## What biaxial strain in the (0001) plane gives W2Te3Se (P3m1) the maximum zone-centre phonon frequency without LO shift we are after

The aim was a maximum zone-centre phonon frequency without LO shift of 245.42 cm⁻¹ for W2Te3Se (P3m1), within 0.60 cm⁻¹, by adjusting the biaxial strain in the (0001) plane. All runs were rVV10 calculations in the unnamed plane-wave code. The calculations can only be run at 0, +1.2, +2.4 and +3.6 %.

At 0 %, the starting point, the result was 258.11 cm⁻¹. The first run used a setting at one end of the range, and its result was too high. That leaves only the settings on one side, so I tried +1.2 % next, which gave 254.25 cm⁻¹. A linear estimate from the last two points puts the target at roughly +3.9 %, so the next run was at +3.6 %, the closest available setting, giving 245.82 cm⁻¹. That falls within the tolerance, so no further runs were needed.